### Dependence of the volume per atom of MnSi (P2_13) on pressure

At what pressure does MnSi (P2_13) have a volume per atom of 10.80 Å³, within 0.07 Å³? Calculations with PBE in the unnamed plane-wave code answer this. The data cover the settings -2, -1, 0, 0.9, 2.1, 4.5, 9, 15, 22.5 and 30 GPa and no others.

The first run, at 0 GPa, gives 11.53 Å³. It is known that pressure lowers the volume per atom. With the current value too high, the next run uses 4.5 GPa and yields 11.29 Å³. Drawing a straight line through the two latest results puts the target near 13.69 GPa. At 15 GPa, the nearest setting, the result is 10.81 Å³. The search is complete after three runs, since the result lies within the tolerance.